Using BEEF-vdW in VASP, we calculate the density of 16 crystals that contain tantalum one by one until one reaches 8.91 g/cm³, within 0.50 g/cm³.

The mean atomic mass of each candidate is already known and is listed in the table below.

<table>
<tr><th>candidate</th><th>structure</th><th>mean atomic mass (u)</th></tr>
<tr><td>TiTa2Si6</td><td>C222</td><td>64.3</td></tr>
<tr><td>ZrTaAlC</td><td>P6_3mc</td><td>77.8</td></tr>
<tr><td>TiTaRu2</td><td>Heusler</td><td>107.7</td></tr>
<tr><td>TaAlCu</td><td>Imma</td><td>90.5</td></tr>
<tr><td>Ta3VO10</td><td>P1</td><td>53.8</td></tr>
<tr><td>TaNb2Al7Ni2</td><td>Cm</td><td>56.1</td></tr>
<tr><td>TaVC2</td><td>P4/mmm</td><td>64.0</td></tr>
<tr><td>ZrTa4</td><td>I4/m</td><td>163.0</td></tr>
<tr><td>Hf2TaC3</td><td>I4/mmm</td><td>95.7</td></tr>
<tr><td>Ta5Pt2W</td><td>P-4m2</td><td>184.8</td></tr>
<tr><td>TaSiGe2</td><td>P-4m2</td><td>88.6</td></tr>
<tr><td>ZrTaVN3</td><td>P-6</td><td>60.9</td></tr>
<tr><td>HfTaVN3</td><td>P-6</td><td>75.4</td></tr>
<tr><td>TaPt2W5</td><td>P-4m2</td><td>186.3</td></tr>
<tr><td>ZrTa3Si2</td><td>Fmm2</td><td>115.0</td></tr>
<tr><td>TiTaAlW</td><td>P4mm</td><td>109.9</td></tr>
</table>

For crystals that contain tantalum, previous results suggest a simple guide: where the mean atomic mass is higher, the density is mostly higher as well. The candidates are picked with this in mind. The first candidate is HfTaVN3, with a density of 11.19 g/cm³. Because this is too high, we try Ta3VO10, which has a lower mean atomic mass (53.8 u), and obtain 7.42 g/cm³. A straight line through the last two results puts the target at a mean atomic mass of about 62.3 u. Of the candidates left, ZrTaVN3 comes nearest (60.9 u), and it gives 8.98 g/cm³. This is close enough to 8.91 g/cm³, so this crystal is the answer to the search.